Calculations with PBE in ABINIT were used to locate the strain along [111] under uniaxial stress at which the band gap of Li2S (antifluorite) came to 3.29 eV, within 0.01 eV. Only the settings -3, -2, -1 and 0 % were available for the calculations.

We started at -1 % and obtained 3.36 eV. The result exceeded the target. Since one run could not indicate the direction, a further run followed at -2 %, which gave 3.33 eV. A linear estimate based on the last two runs gave about -3.3 %, and the next calculation was made at the nearest setting, -3 %. It gave 3.29 eV. This value fell within the tolerance, so the search was concluded after three runs.